I looked for the pressure at which TlPbI3 (cubic perovskite) has an effective hole mass of 0.03 mₑ, within 0.01 mₑ. The runs used PBEsol in FLEUR. I didn't relax the structures with the method used here. They had been relaxed with PBE beforehand. Keep in mind that the settings are limited to 0, 2, 4 and 6 GPa.

The first run, at 0 GPa, gave 0.13 mₑ. The value from the first run was too high, and that run already used an extreme setting. So the search can only go one way. 2 GPa comes next and gives 0.09 mₑ.

The step helped but fell short. So I went further, to 4 GPa. That gave 0.06 mₑ. A straight line through the last two runs reaches the target at about 6.0 GPa. The nearest available setting is 6 GPa. It gave 0.03 mₑ. This lies within the tolerance of the target. The search took four runs.

For reference, this is the full list of runs in the order they were done.

| pressure (GPa) | hole mass (mₑ) |
|---|---|
| 0 | 0.13 |
| 2 | 0.09 |
| 4 | 0.06 |
| 6 | 0.03 |